## Finding the strain along [1-100] under uniaxial stress that gives Si5SnC6 (R3) a chosen minimum direct gap

The task here is to find the strain along [1-100] under uniaxial stress that brings the minimum direct gap of Si5SnC6 (R3) to 2.509 eV, with a tolerance of 0.010 eV. The answer comes from calculations with PBE using GPAW. Calculations are available only at the following settings: -2.25, -1.5, -0.75 and 0 %.

The first run, at 0 %, gives 2.669 eV.

Since the first run already sat at one end of the range of settings and its value was too high, the remaining candidates all lie on one side of it. Of these, -0.75 % comes next, and it gives 2.597 eV.

From a straight line through the two most recent results, the target lies at about -1.67 %. So the next run is at -1.5 %, the nearest available setting. It gives 2.513 eV.

This is within the tolerance of the target, so the search ends here.